Finding the biaxial strain in the (001) plane that gives Ga2O3 (C2/m) a chosen density

At which biaxial strain in the (001) plane does the density of Ga2O3 (C2/m) come to 5.89 g/cm³, within 0.01 g/cm³? The following runs with PBEsol in VASP settle this. Runs are limited to -2.4, -1.6, -0.8 and 0 %, and no other setting can be chosen.

The first run, at −0.8 %, gives 5.95 g/cm³.
So far the result is too high, and stretching a crystal usually lowers its density. The search therefore moves to 0 %, on the side that corrects this, and obtains 5.88 g/cm³.
With that, the target is reached within the tolerance and the workflow stops.
Exactly 5.89 g/cm³ would correspond to about −0.114 %, interpolated between the runs.